The question here: at what strain along [11-20] under uniaxial stress does the onset of strong absorption of SrBi2O6 (P-31m) reach 2.57 eV, within 0.01 eV? We answer it with MS1 calculations in VASP 6.6.1. Keep in mind that the runs are limited to 0, +1, +2 and +3 %.

At 0 %, the first result is 2.60 eV.

We started at the edge of the range and landed too high. From here the search can only go one way, so we try +2 %. This gives 2.53 eV.

Going by a straight line through the two latest runs, the target sits at about +0.9 %. We run at +1 % and obtain 2.57 eV.

That meets the target, so we stop after three runs.